The aim was to find, among 13 indium-doped crystals, one whose maximum gap near the Fermi level is 3.84 eV to within 0.10 eV. I used PBEsol in VASP and calculated one candidate at a time. The table below lists the distance to the site's neighbours of each candidate, taken from earlier calculations.

| candidate | crystal structure | defect | mean distance to neighbours (Å) |
|---|---|---|---|
| LaNbSi2O8 | I-4m2 | In-doped, cell of 36 atoms | 1.9829 |
| Cd2HgS3 | P3m1 | In-doped, cell of 36 atoms | 2.5005 |
| Si3Ge3N8 | Imm2 | In-doped, cell of 28 atoms | 2.1400 |
| Si5GeSn2 | P-42m | In-doped, cell of 32 atoms | 2.5713 |
| TiSiO4 | F-43m | In-doped, cell of 24 atoms | 1.9792 |
| BaTi2PbO6 | I4mm | In-doped, cell of 30 atoms | 2.1010 |
| MgSe2O5 | Pbcn | In-doped, cell of 32 atoms | 2.0521 |
| RbCdF3 | cubic perovskite | In-doped, cell of 35 atoms | 2.1290 |
| AlP | zinc blende | In-doped, cell of 32 atoms | 2.5156 |
| ZnAl2O4 | Cmcm | In-doped, cell of 42 atoms | 2.2553 |
| Cd2SeS | P3m1 | In-doped, cell of 36 atoms | 2.5807 |
| ZrO2 | Pca2_1 | In-doped, cell of 24 atoms | 2.2316 |
| GeO2 | P3_121 | In-doped, cell of 27 atoms | 2.0352 |

For indium-doped crystals, earlier results indicate that a larger distance to the site's neighbours mostly goes with a smaller value of maximum gap near the Fermi level, and I chose the candidates with this in mind.

My first calculation was for In-doped ZnAl2O4. The result is 3.00 eV. Since the result is too low, the next candidate has a smaller distance to the site's neighbours. I chose In-doped BaTi2PbO6 (2.1010 Å), which gives 1.81 eV. Against the rule of thumb, In-doped BaTi2PbO6 took the result further from the target. The distance to the site's neighbours alone does not decide the outcome, and the search goes on. Since the result is too low, the next candidate has a smaller distance to the site's neighbours. I chose In-doped TiSiO4 (1.9792 Å), which gives 3.76 eV. This is the crystal sought, with a value that matches 3.84 eV within the tolerance.